The task is to find, among 12 crystals of four elements, a crystal whose effective hole mass is 0.67 mₑ, within 0.10 mₑ. Each candidate is calculated in turn with optB86b-vdW as implemented in VASP 6.6.1. The calculations start from structures that had been relaxed with PBE.

As a starting point, the table below gives the band gap of each candidate, taken from earlier calculations.

| candidate | band gap (eV) |
|---|---|
| PbSbPO6 (P312) | 2.50 |
| Zn8Te3Se2S3 (Pm) | 0.79 |
| Pb2BrClF2 (P4mm) | 2.96 |
| HfZn2GeO6 (R3) | 2.83 |
| Li2HfWSe6 (R3) | 0.33 |
| BaTi2SnO6 (I4mm) | 1.52 |
| Al4SbAs2P (Cm) | 0.96 |
| ScTaSi2O8 (I-4m2) | 3.57 |
| Li2HfWS6 (R3) | 0.68 |
| Mg2ZrTiS6 (R3) | 1.07 |
| HfZn2SiO6 (R3) | 3.28 |
| BaMgTeS (R3m) | 1.74 |

In crystals of four elements, as earlier results show, those with a larger band gap mostly also have a larger effective hole mass. The search is directed accordingly.

We start with BaTi2SnO6, which gives 1.22 mₑ. Because this is too high, the search moves to Al4SbAs2P, a crystal with a smaller band gap of 0.96 eV. Its result is 0.24 mₑ. A linear estimate from the last two results places the target near a band gap of 1.21 eV. The closest remaining candidate is Mg2ZrTiS6 (1.07 eV), which yields 0.63 mₑ. This crystal matches the target of 0.67 mₑ within the tolerance and is the one that was looked for.